Among 9 crystals of space group Cm, one with a transverse speed of sound of 2.613 km/s (tolerance 0.050 km/s) is wanted. Candidates are calculated singly with PBEsol in the unnamed plane-wave code. The mean atomic mass of each candidate is already known:

```
candidate,mean atomic mass (u)
Ge3TeSeS,76
B3SbAsP,43
Al2GaAsP2,43
Al3SbAsP,51
In4Te5O,111
Ga7AsP6,53
Sc2SiSnO7,32
Ga3SbAsP,73
ScInN2,47
```

In earlier results for crystals of space group Cm, the transverse speed of sound is mostly lower where the mean atomic mass is higher. The search relies on this within these crystals.

For Al2GaAsP2, the first candidate, the calculated transverse speed of sound is 3.646 km/s. Above the target, so the search turns to a higher mean atomic mass. Ga3SbAsP, at 73 u, yields 2.827 km/s. From a linear estimate, the target lies at a mean atomic mass of about 81 u. Among the candidates left, Ge3TeSeS is closest with 76 u, giving 2.381 km/s. The search ends here without a match. The results so far and the search rule put the wanted crystal at a mean atomic mass between 73 u and 76 u, but none of the untried candidates falls in that range. The closest result was that of Ga3SbAsP, at 2.827 km/s.